For 9 crystals of space group R-3m, the minimum direct gap is calculated successively with HSEsol in VASP until one is found with a value of 6.67 eV, within 0.10 eV. Prior to these calculations, the structures were relaxed with PBEsol. For all candidates, the mean atomic mass is available beforehand and appears in the table that follows.

| candidate | mean atomic mass (u) |
|---|---|
| NaYbS2 | 65.0 |
| Pb5Te4Se | 162.5 |
| NaYbSe2 | 88.5 |
| Ca2AsI | 70.5 |
| Zn2GaIn3O8 | 48.1 |
| Pb2SeS | 131.4 |
| YScIn2N4 | 52.4 |
| NaYbTe2 | 112.8 |
| MgSiN2 | 20.1 |

The choice of candidates rests on earlier findings for crystals of space group R-3m, according to which their mean atomic masses and minimum direct gaps mostly vary in opposite directions.

The initial candidate, NaYbTe2, gives a value of 3.09 eV. The value lies below the target. The next candidate is therefore MgSiN2, with a lower mean atomic mass of 20.1 u, and its calculation yields 6.61 eV. This crystal thus satisfies the condition of the search, which ends here.